For Ti2O3 (R-3c), we look for the strain along [11-20] under uniaxial stress that brings the uniaxial stress to -1.9 GPa, allowing a tolerance of 0.2 GPa. Each run is a PET-OMat-S calculation in UPET 0.3.1. Only the following settings can be computed: -1, -0.5, +0.5 and +1 %.

The first run, at -0.5 %, gives -0.9 GPa. The result is too high. Physics helps with the next choice here: more stretching needs more tensile stress. Following this, we move to -1 %, which gives -1.8 GPa. This value is close enough to the target, so the search is finished.